We search 8 copper-doped crystals for a substitution energy of 1.84 eV, within 0.08 eV. Candidates are calculated one by one with MACE-MPA-0 in MACE 0.3.16.

The distance to the site's neighbours of every candidate is known from earlier calculations. The table lists them.

| candidate | crystal structure | defect | mean distance to neighbours (Å) |
|---|---|---|---|
| LiFeP | P4/nmm | Cu-doped, cell of 24 atoms | 2.32 |
| Pd2Ir | CdI2 type | Cu-doped, cell of 27 atoms | 2.75 |
| Zn2Al3InO8 | Cm | Cu-doped, cell of 28 atoms | 1.99 |
| Co2NiSiGe | P-6m2 | Cu-doped, +1.5% biaxial strain in the (0001) plane, cell of 30 atoms | 2.45 |
| Pt | fcc | Cu-doped, cell of 27 atoms | 2.76 |
| Al4RhRu3 | Im-3m | Cu-doped, cell of 32 atoms | 2.64 |
| Mn2Ni3Pd3 | P-4m2 | Cu-doped, cell of 32 atoms | 2.70 |
| Mg3ZnO4 | Pm-3m | Cu-doped, cell of 32 atoms | 2.14 |

For copper-doped crystals, earlier results show that a larger distance to the site's neighbours mostly goes with a lower substitution energy. This guides the choice.

Starting with Cu-doped Co2NiSiGe, we obtain 0.91 eV.

The value is too low. Next comes Cu-doped Mg3ZnO4, whose distance to the site's neighbours is smaller, at 2.14 Å. It gives 1.87 eV.

This is the crystal we looked for.